Goal: find the biaxial strain in its plane at which In6Se5S (single layer) has a minimum direct gap of 2.074 eV, within 0.010 eV. We use LDA calculations in SIESTA 5.4.2. Values are available at -2.4, -1.2, 0, +1.2 and +2.4 %. Other settings have no entries.

At 0 %, the first run gives 1.819 eV. This is too low. One run does not show which way to go, so a second run is made at -2.4 %. It gives 2.078 eV. This is within the tolerance. The search ends here.